Runs with GFN1-xTB in tblite determine at which share of P replaced by As the lattice parameter c of B2PN (R3m) comes to 14.64 Å, within 0.01 Å. Calculations are available only at 0, 25, 50, 75 and 100 %.

The run at 50 % comes first and gives 14.56 Å. The result falls short of the target, but one run cannot show the direction. A second run, at 100 %, yields 14.66 Å.

The results at 50 % and 100 % bracket the target. A run at 75 %, between them, gives 14.61 Å. Settings 75 % and 100 % are neighbours, and their results lie on either side of the target, 14.64 Å. Neither is within tolerance, so no setting qualifies. The closest result is 14.66 Å, for 100 %, and a straight line between the two reaches the target at about 90 %.